We search 11 crystals that contain aluminium for one with a shear modulus of 24.47 GPa (to within 3.00 GPa), calculating candidates one by one with MACE-MPA-0 in MACE 0.3.16.

Earlier calculations provide the following formation energies for the candidates.

```
candidate          formation energy (eV/atom)
TaAl2Co3 (Pmma)                         -0.45
Al4SbAs2P (Pm)                          -0.41
Al4Sb3As3P4 (R3m)                       -0.18
Al6Sb5As (P-62m)                        -0.01
Al4CuIr (P4/mmm)                        -0.37
Ti4Al3Si5 (Cm)                          -0.49
AlIn4SbP4 (Cm)                          -0.25
AlGa2P3 (P3m1)                          -0.50
Al2B3P3N2 (Cm)                          -0.37
Al2Ni7Sn2 (P-6m2)                       -0.27
NbCrAlC (P6_3mc)                        -0.34
```

Earlier results for crystals that contain aluminium show that those with a higher formation energy mostly have a lower shear modulus, which guides our choice among them. The first result, for TaAl2Co3, is 71.49 GPa. To bring the value down, the search moves to a higher formation energy and takes AlIn4SbP4 (-0.25 eV/atom), which gives 27.90 GPa. The result is above the target. Next is Al4Sb3As3P4, with a higher formation energy of -0.18 eV/atom, giving 16.45 GPa. No crystal matching the target of 24.47 GPa was found. Following the search rule, the results point to a formation energy between -0.25 eV/atom and -0.18 eV/atom, yet no untried candidate lies in that interval. The closest result was for AlIn4SbP4, at 27.90 GPa.